The task is to find the strain along [001] under uniaxial stress at which Fe3Co3Ni4 (P4mm) has a transverse strain of 0.4 %, within 0.1 %, using MEAM calculations in LAMMPS 22 Jul 2025. Not every setting is open to calculation. Runs can be carried out at -2, -1, +1 and +2 % only.

A first calculation is made at -2 %. It returns 0.7 %. The result so far is too high, and physics points the way: a crystal that is stretched in one direction usually shrinks across it. Moving accordingly to +1 % gives -0.3 %. Going by a straight line through the last two runs, the target should be near -1.1 %. The nearest setting, -1 %, produces 0.3 %. Close enough: the search is complete.